### Finding the strain along [001] under uniaxial stress that gives TiAlGa (I4_1md) the wanted mean nearest-neighbour distance

At what strain along [001] under uniaxial stress does the mean nearest-neighbour distance of TiAlGa (I4_1md) come to 2.6939 Å (within 0.0010 Å)? To find out, we ran PBEsol calculations in VASP. The available settings are 0, +1, +2 and +3 %, and no others can be run.

Our first run is at +2 %, with a result of 2.6870 Å.

We know that stretching a crystal usually moves its atoms apart. With the current value too low, that points toward +3 %, which comes out at 2.6936 Å.

That lands within the tolerance, so we are done after two runs.